# Searching crystals that contain oxygen for a chosen mean nearest-neighbour distance

We looked among 13 crystals that contain oxygen for one whose mean nearest-neighbour distance came to 2.16 Å, within 0.01 Å, calculating one candidate after another with PBEsol in VASP 6.6.1. Before the search, the mean atomic mass was on hand for all candidates:

\begin{tabular}{lr}
\hline
candidate & mean atomic mass (u) \\
\hline
NdV2PbO5 (P4/mmm) & 59.26 \\
Sr2TeO5 (C2/c) & 47.85 \\
Ti3GeO8 (Pm) & 28.69 \\
TaVO4 (P-4m2) & 49.31 \\
Zr4Hf2TiNbO16 (Imm2) & 46.61 \\
Ti2GeO (Cmmm) & 46.09 \\
Na3AgH4O4 (Cm) & 20.41 \\
Mg4WSiO8 (P3m1) & 31.22 \\
LiInSn2O6 (Pmm2) & 45.52 \\
MgZn2CdO4 (Amm2) & 41.43 \\
Re3MoO12 (P4/mmm) & 52.91 \\
RbTaO3 (C2/m) & 62.88 \\
Sr2HfSnO6 (P4/mbm) & 56.84 \\
\hline
\end{tabular}

Among crystals that contain oxygen, a higher mean atomic mass had mostly gone together with a larger mean nearest-neighbour distance in earlier results. The search made use of this.

First came Sr2TeO5, and its mean nearest-neighbour distance turned out to be 2.07 Å.

Too low, and the search moved to a higher mean atomic mass, choosing Sr2HfSnO6 (56.84 u), which gave 2.16 Å.

That was close enough to 2.16 Å, so this crystal was the one the search had been looking for. It took two runs.